**Screening crystals of space group P6_3/mmc for a target effective hole mass**

Target: an effective hole mass of 0.20 mₑ within 0.05 mₑ, among 10 crystals of space group P6_3/mmc. Each candidate is calculated in turn with r2SCAN+rVV10 in VASP.

The minimum direct gap of each candidate is known from earlier calculations:

```
candidate  minimum direct gap (eV)
RbMgBO3                      4.985
InSe                         0.831
InTe                         0.791
KMgBO3                       4.991
WS2                          1.909
BP                           1.018
MoSe2                        1.489
WSe2                         1.609
MoTe2                        1.081
MoS2                         1.745
```

The choice is guided by earlier results for crystals of space group P6_3/mmc: where the minimum direct gap is larger, the effective hole mass is mostly larger as well.

WSe2 comes first and gives 0.83 mₑ.

Since the value is too high, the search moves to a smaller minimum direct gap: InTe (0.791 eV), giving 0.19 mₑ.

The value falls inside the tolerance, so the search stops with this crystal.